We need the share of Zr replaced by Ti that brings the density of ZrSeS (P6_3mc) to 4.406 g/cm³, within 0.020 g/cm³. Runs are made with rVV10 in the unnamed plane-wave code. Runs are possible at 0, 25, 50, 75 and 100 % only.

At 75 %, the first calculation gives 4.223 g/cm³. Too low. The direction is not yet known. A probe at 25 % gives 4.412 g/cm³.

The result is close enough to 4.406 g/cm³. The search ends here, after two runs. By interpolation, the setting for exactly 4.406 g/cm³ is about 26.6 %.